To see where the mean nearest-neighbour distance of BaTiO3 (P4mm) comes to 2.0953 Å within 0.0020 Å, I varied the biaxial strain in the (001) plane and calculated each case with PET-OMAD-S in UPET 0.3.1. I can't choose the setting freely. The runs can be done at -1.5, -0.75, 0, +0.75 and +1.5 % and at no other values.

I began with 0 %, which gave 2.0814 Å. The last result was too low, and since stretching a crystal usually moves its atoms apart, +0.75 % was the sensible next setting. That run gave 2.0901 Å. The last two runs, joined by a straight line, point to about +1.20 %. I went with +1.5 %, the closest I could do, which gave 2.0992 Å. I ended without a setting that works. +0.75 % and +1.5 % are adjacent settings whose results bracket 2.0953 Å, yet both miss the tolerance. +1.5 % comes closest at 2.0992 Å, and interpolating linearly puts the target near +1.18 %.